### Screening crystals of space group R3m for a required minimum optical phonon frequency

This search covers 11 crystals of space group R3m. The goal is a minimum optical phonon frequency of 40.43 cm⁻¹ within 3.00 cm⁻¹, and candidates are calculated one after another using PET-OMat-S in UPET. Earlier calculations give the following values of bulk modulus for the candidates:

```
candidate,bulk modulus (GPa)
Ta2CoNiSi2,195.1
CoCuTeSe,83.4
Y2Sc4GaN7,180.1
Al4GaSb5,48.4
Al2Ga3Bi2Sb3,40.1
AlIn6As2N5,87.9
CrCd2FePt2,91.4
Ga5SbAs3P,57.1
Zr2Ti5C3N4,248.8
FeCo2Pd2,174.6
HfTi3CN3,255.2
```

We rely on a trend seen earlier for crystals of space group R3m: where the bulk modulus is higher, the minimum optical phonon frequency is mostly higher as well. This helps decide which candidate comes next.

Run 1: Y2Sc4GaN7, giving 61.85 cm⁻¹.

Too high. We move to a crystal with a lower bulk modulus, namely AlIn6As2N5 (87.9 GPa), which gives 22.94 cm⁻¹.

To bring the value up toward the target, we try a higher bulk modulus. CrCd2FePt2, at 91.4 GPa, gives 34.22 cm⁻¹.

The result falls short, so we pick FeCo2Pd2, with a higher bulk modulus of 174.6 GPa. Its result is 39.95 cm⁻¹.

That result is within the tolerance, so this crystal is the one sought.